## Search for the pressure that gives Ta3NbRu4 (Pmmm) a target lattice parameter a

For Ta3NbRu4 (Pmmm), the pressure is varied until the lattice parameter a equals 3.015 Å within 0.002 Å. All runs use PBEsol in Quantum ESPRESSO. The available settings are limited to 0, 1.5, 3 and 6 GPa.

At 0 GPa, the first result is 3.031 Å. So far the result is too high. It is known that pressure usually shortens the lattice parameters. The next setting was therefore 1.5 GPa, which gave 3.026 Å. A straight line through the last two runs reaches the target at about 4.8 GPa. The nearest available setting, 6 GPa, gives 3.011 Å. A run at 3 GPa follows, between 1.5 GPa and 6 GPa, whose results enclose the target. It gives 3.021 Å. A target of 3.015 Å falls between the results of the adjacent settings 3 GPa and 6 GPa. Both miss the tolerance. The best available is 6 GPa, at 3.011 Å. The target is reached at about 4.8 GPa on a straight line between the two results.

The table below lists the runs described above, in the sequence in which they were performed.

| pressure (GPa) | a (Å) |
|---|---|
| 0 | 3.031 |
| 1.5 | 3.026 |
| 6 | 3.011 |
| 3 | 3.021 |